Setting the mean nearest-neighbour distance of HfO2 (P4_2/nmc) by strain along [001] under uniaxial stress

Target: a mean nearest-neighbour distance of 2.054 Å for HfO2 (P4_2/nmc), tolerance 0.001 Å. Variable: strain along [001] under uniaxial stress. Calculations: PBEsol in Quantum ESPRESSO 7.5. Calculations can be carried out for 0, +1.5, +3 and +4.5 % only, and at no other setting.

Run 1 at 0 %: 2.067 Å. The extreme setting used first gave a value above the target, so the search continues on one side only, with +3 %. The result is 2.054 Å. The target of 2.054 Å is met within tolerance, and the search stops here.